### Matching a target minimum direct gap within a set of crystals of space group R32

Calculations with GLLB-SC, performed in GPAW 26.7.0 for one candidate at a time, are used to find which of 12 crystals of space group R32 has a minimum direct gap of 7.652 eV to within 0.300 eV. Prior to these calculations, all structures were relaxed with PBEsol. Known values of the mean atomic mass are listed for each candidate in the table below.

| candidate | mean atomic mass (u) |
|---|---|
| SrY2TiO6 | 40.9 |
| HfAl2PbO6 | 53.6 |
| CsBe2BO3F2 | 27.5 |
| MgSnO3 | 38.2 |
| GaInO3 | 46.5 |
| BaZrAl2O6 | 37.9 |
| BaHfAl2O6 | 46.6 |
| AlInO3 | 38.0 |
| YScAl2O6 | 28.4 |
| LiNb2AgO6 | 39.7 |
| RbBe2BO3F2 | 22.3 |
| GaInS3 | 56.1 |

In earlier results for crystals of space group R32, the crystals with a higher mean atomic mass mostly have a smaller minimum direct gap. The search makes use of this.

The first candidate is GaInO3, with a calculated minimum direct gap of 3.656 eV.

Since the result is too low, the search moves to a lower mean atomic mass. The candidate YScAl2O6, whose mean atomic mass is 28.4 u, gives 7.038 eV.

The last two results, joined by a straight line, point to a mean atomic mass of about 25.1 u. Calculation for the nearest remaining candidate, CsBe2BO3F2 with 27.5 u, returns 10.882 eV.

The screening stops here without a result. Taken together, the computed values and the selection rule indicate a mean atomic mass between 27.5 u and 28.4 u for the wanted crystal, and none of the candidates still untried lies in that range. The value closest to the target of 7.652 eV was 7.038 eV, obtained for YScAl2O6.